This report tracks a search among 10 crystals that contain nitrogen for a minimum direct gap of 2.78 eV within 0.10 eV, using WC in SIESTA, one candidate per run. The crystal structures were relaxed beforehand with PBEsol.

The candidates and their known mean atomic masses are listed below.

| candidate | structure | mean atomic mass (u) |
|---|---|---|
| YAl4BN6 | P3m1 | 24.31 |
| AlB2N3 | I-4m2 | 15.10 |
| Ti2N2O | Cmc2_1 | 27.95 |
| AlIn2N3 | P3m1 | 49.77 |
| Sc5InN6 | P2/m | 35.30 |
| YScAlN3 | Imm2 | 33.81 |
| Si2GeSn3N8 | Imm2 | 42.64 |
| GaAlN2 | R-3m | 31.18 |
| Al5GaN6 | P31m | 24.06 |
| ScAlN2 | P3m1 | 24.99 |

Earlier results for crystals that contain nitrogen show that those with a higher mean atomic mass mostly have a smaller minimum direct gap. This guides the choice.

We start with Al5GaN6. Its minimum direct gap comes out as 3.84 eV. This is too high, so next is a crystal with a higher mean atomic mass: GaAlN2, with 31.18 u. It gives 2.76 eV. That matches the target of 2.78 eV, so this crystal is the one sought. The search ends after two runs.